Finding a crystal with a given density of states near the Fermi level among crystals that contain niobium

We are looking for a density of states near the Fermi level of 0.424 states/eV per atom, within 0.040 states/eV per atom, among 12 crystals that contain niobium. The density of states near the Fermi level is calculated for one crystal at a time, with LDA in GPAW. To guide the choice, we use the mean atomic mass, which is known for all candidates:

```
candidate	structure	mean atomic mass (u)
SrNbTeO2	P4/mmm	68
Ta3Nb2	C2/m	146
NbAg2Rh	P4/mmm	103
NbBiSe4	P-6m2	103
TaNbC2	P-6m2	74
NbRu	WC type	97
Nb2AsP	Imm2	73
SrNbSeO2	P4/mmm	58
SrNbSO2	P4/mmm	49
NbCo2Pt	Heusler	101
NbWTeS3	P3m1	83
NbMoN2	P-3m1	54
```

Earlier results for crystals that contain niobium show that those with a higher mean atomic mass mostly have a higher density of states near the Fermi level. We use this to guide the choice.

1. Starting with TaNbC2, we get 0.794 states/eV per atom.
2. That's above the target. Next is SrNbSO2, whose mean atomic mass is lower at 49 u, and it gives 0.253 states/eV per atom.
3. Drawing a straight line through the last two points, we expect the target near a mean atomic mass of 57 u. The closest candidate left is SrNbSeO2, at 58 u. Its result is 0.303 states/eV per atom.
4. This is too low, so a crystal with a higher mean atomic mass is chosen next: SrNbTeO2, with a mean atomic mass of 68 u. It gives 0.404 states/eV per atom.

The result is close enough, so the search can stop here with this crystal.